This memo sets out a search for the biaxial strain in the (111) plane giving AlAs (zinc blende) a density of 3.53 g/cm³ within 0.01 g/cm³, using PBE calculations in GPAW 26.7.0. For this study, calculations are possible at -1, 0, +1 and +2 % and at no other setting.

We began at 0 %, which gives 3.59 g/cm³. The value so far is too high. Since stretching a crystal usually lowers its density, the next setting is +2 %, on the side this indicates. It gives 3.48 g/cm³.

Drawing a straight line through the two most recent results puts the target near +1.1 %. At +1 %, the closest available setting, the result is 3.53 g/cm³. The search is complete after three runs: +1 %, with a value of 3.53 g/cm³.